The question addressed here is at which share of In replaced by Ga the transverse speed of sound of InSb (zinc blende) reaches 2.055 km/s, within 0.020 km/s, and it is answered by PET-MAD-S 1.6 calculations in UPET 0.3.1. Calculations are available only at 0, 25, 50, 75 and 100 %, so the answer can be given only in terms of these settings.

The first run, at 0 %, gives 1.951 km/s.

The opening run used a setting at the limit of the range, and its value turned out to be too low. This left only one side of the range open, so the search moved on to 50 %, where the value was 2.062 km/s. This falls within the tolerance around the target of 2.055 km/s, so the search closes after two runs.